**Screening crystals of space group I-4m2 by their transverse speed of sound**

Here is our question. Which of 10 crystals of space group I-4m2 has a transverse speed of sound of 2.68 km/s, within 0.04 km/s? We calculate the transverse speed of sound for one candidate at a time, using EAM in LAMMPS 22 Jul 2025. For each candidate, the mean nearest-neighbour distance has been calculated before. These values are collected below.

| candidate | mean nearest-neighbour distance (Å) |
|---|---|
| FeCoNi2 | 2.50 |
| CoNiCu2 | 2.52 |
| AlCu2Pt | 2.63 |
| AlCuPt2 | 2.70 |
| FeCo2Ni | 2.51 |
| FeCoPt2 | 2.62 |
| CoNi2Cu | 2.51 |
| Ni2PdPt | 2.61 |
| CoNiPt2 | 2.62 |
| CoNi2Pd | 2.58 |

Here is a useful pattern from earlier results. Among crystals of space group I-4m2, the transverse speed of sound is mostly lower when the mean nearest-neighbour distance is larger. This guides the search.

First we calculate Ni2PdPt. The result is 1.97 km/s.

This falls short of the target. Next we look for a smaller mean nearest-neighbour distance. We take FeCo2Ni, whose mean nearest-neighbour distance is 2.51 Å. It yields 2.57 km/s.

The result is below what we want. We turn to FeCoNi2, which has a smaller mean nearest-neighbour distance of 2.50 Å. Its calculation gives 2.70 km/s.

This crystal is the one we wanted. The search ends after three runs.